Among 14 point defects in crystals that contain platinum, I looked for one with a change in volume per atom of -6.08 %, within 0.30 %, calculating one at a time with r2SCAN+D3(BJ) in VASP 6.6.1.

From calculations done before, the distance to the site's neighbours of each candidate is as follows:

```
candidate,crystal structure,defect,mean distance to neighbours (Å)
PtSeS,P-3m1,"In-doped, cell of 24 atoms",2.63
Pt3TeSe4S,Cm,"I-doped, cell of 27 atoms",2.78
PtSnSe4,P2/m,"Zr-doped, cell of 24 atoms",2.70
TiPtTe2Se2,Pm,"S-doped, cell of 24 atoms",2.42
HfPtSe4,P-3m1,"Sn-doped, cell of 24 atoms",2.68
Pt2TeSe3,P3m1,8.33% I,2.74
PtS2,CdI2 type,25% V,2.39
ZrTiPt2Te8,P2/m,6.25% Bi,2.77
PtSnSe3S,Pm,25% Al,2.53
Pt3Se5S,Cm,"Sb-doped, cell of 27 atoms",2.65
Zr2Pt3Se7S3,P3m1,14.3% As,2.47
PtTe2,CdI2 type,"Se-doped, cell of 27 atoms",2.60
PtSnSe2S2,Pm,"I-doped, cell of 24 atoms",3.00
PtSe2,CdI2 type,16.7% P,2.38
```

For point defects in crystals that contain platinum, previous results suggest that the distance to the site's neighbours and the change in volume per atom mostly rise together. Candidates with a larger distance to the site's neighbours should therefore have a larger change in volume per atom, and I chose on that basis.

I started with Sn-doped HfPtSe4, which gave 2.71 %. To bring the value down, I chose PtSe2 with 16.7% P, with a smaller distance to the site's neighbours of 2.38 Å, and it gave -6.24 %. That matches the target of -6.08 %, so the search among the crystals ended here after two runs.